At what pressure does the effective hole mass of LiBr (wurtzite) reach 0.899 mₑ, to within 0.010 mₑ? This is answered with a series of optB88-vdW calculations in SIESTA 5.4.2. No intermediate settings are available, as runs are limited to 0, 1.5, 3 and 4.5 GPa.

At 0 GPa, the initial run yields 1.148 mₑ. The first run used a setting at the end of the available range, and its result was too high. Only settings on one side therefore remain, and the next to try is 3 GPa, which gives 0.979 mₑ.

A straight line through the last two runs reaches the target at about 4.4 GPa. The nearest available setting is 4.5 GPa, which gives 0.901 mₑ. With 0.901 mₑ at 4.5 GPa, the target of 0.899 mₑ is met and the search stops after three runs.